Choosing the pressure for Ni3Cu3Sn2 (Pm) to reach a set volume per atom

The target is a volume per atom of 13.44 Å³ for Ni3Cu3Sn2 (Pm), to within 0.04 Å³. Runs with PBE in VASP at different values of the pressure are used to locate it. Only the settings 0, 3, 6 and 9 GPa were available for the runs.

We begin at 9 GPa, which yields 12.95 Å³. With the value too low, the choice of the next setting follows from the fact that pressure lowers the volume per atom. Accordingly, 6 GPa is tried next, and it yields 13.17 Å³. From a straight line through the latest two values, the target falls at roughly 2.3 GPa. Running the nearest setting, 3 GPa, gives 13.43 Å³. The result is close enough to the target of 13.44 Å³, and the search stops after three runs.

For reference, every run from the preceding steps is collected here in chronological order.

```
pressure (GPa)  volume per atom (Å³)
9                              12.95
6                              13.17
3                              13.43
```